**Tuning the mean nearest-neighbour distance of FeSn (P6/mmm) by biaxial strain in the (0001) plane**

For FeSn (P6/mmm), the biaxial strain in the (0001) plane is varied until the mean nearest-neighbour distance comes within 0.0030 Å of 2.6501 Å, with each setting calculated in Quantum ESPRESSO 7.5 at the PBE level. No setting other than -1.2, 0, +1.2 and +2.4 % can be used in a run.

The search is started at 0 %, where 2.6731 Å is found. Because stretching a crystal usually moves its atoms apart and the current value is too high, -1.2 % is chosen for the next run. It yields 2.6515 Å. This is within the tolerance around the target of 2.6501 Å, and the search is ended after two runs.